### Screening crystals that contain aluminium for their estimated Vickers hardness

Which of 15 crystals that contain aluminium has an estimated Vickers hardness of 3.4 GPa, within 0.1 GPa? To find out, the estimated Vickers hardness is calculated with MACE-MPA-0 in MACE for one candidate at a time. The following table gives the formation energy for each candidate. All values come from earlier calculations.

<table>
<tr><th>candidate</th><th>structure</th><th>formation energy (eV/atom)</th></tr>
<tr><td>AlGa4As5</td><td>Cm</td><td>−0.38</td></tr>
<tr><td>AlIn2Sb2P</td><td>I-4m2</td><td>−0.15</td></tr>
<tr><td>Al3In2As3P2</td><td>R3m</td><td>−0.38</td></tr>
<tr><td>Al4AsP3</td><td>I-42m</td><td>−0.60</td></tr>
<tr><td>AlGaIn3As2P3</td><td>Pm</td><td>−0.30</td></tr>
<tr><td>Al4Ga2As5P</td><td>Cm</td><td>−0.46</td></tr>
<tr><td>Al5GaAs5P</td><td>Cm</td><td>−0.48</td></tr>
<tr><td>Al2In4Sb3P3</td><td>P3m1</td><td>−0.18</td></tr>
<tr><td>Al4B4Sb5As3</td><td>P3m1</td><td>0.14</td></tr>
<tr><td>Al2In4B2Sb3As5</td><td>Amm2</td><td>0.00</td></tr>
<tr><td>AlGa2As3</td><td>I-4m2</td><td>−0.40</td></tr>
<tr><td>Al4GaSb5</td><td>Cm</td><td>−0.17</td></tr>
<tr><td>GaAlAs2</td><td>R3m</td><td>−0.42</td></tr>
<tr><td>Al2Ga2SbP3</td><td>Pm</td><td>−0.42</td></tr>
<tr><td>Al8As7P</td><td>Cm</td><td>−0.50</td></tr>
</table>

We know from earlier results that, within crystals that contain aluminium, a higher formation energy usually comes with a lower estimated Vickers hardness, and we let this guide the choice.

The search opens with Al2In4B2Sb3As5, which gives 2.9 GPa.

We are below the target, so a crystal with a lower formation energy comes next. For AlIn2Sb2P, with −0.15 eV/atom, the value is 3.4 GPa.

This is close enough to the target of 3.4 GPa, so this is the crystal we set out to find.